Finding the pressure that sets the change in volume per atom of SiC (P6_3mc)

The aim is to find the pressure at which SiC (P6_3mc) has a change in volume per atom of −3.048 % within 0.100 %, using r2SCAN calculations in VASP 6.6.1. Runs are available only at 2.5, 5, 7.5 and 10 GPa.

Run 1 at 5 GPa: −2.088 %. This is too high, and one run does not show which way to go, so a second run is made at 2.5 GPa. It gives −1.070 %. A straight line through the last two runs reaches the target at about 7.4 GPa. The nearest available setting, 7.5 GPa, gives −3.057 %. The result matches the target of −3.048 % within the tolerance, so the search stops after three runs.